Calculations with PBEsol in VASP 6.6.1 are used to find out which biaxial strain in the (001) plane brings the density of Hf8C3N3 (C2/m) to 13.67 g/cm³, to within 0.03 g/cm³. It should be kept in mind that runs are possible only at -2, -1, 0, +1 and +2 %.

The search starts at -1 %, where the result is 13.48 g/cm³.

The current result is too low. From physics it is known that stretching a crystal usually lowers its density. Following this, the next run used -2 % and gave 13.65 g/cm³. The result is within the tolerance, so the search is complete after two runs.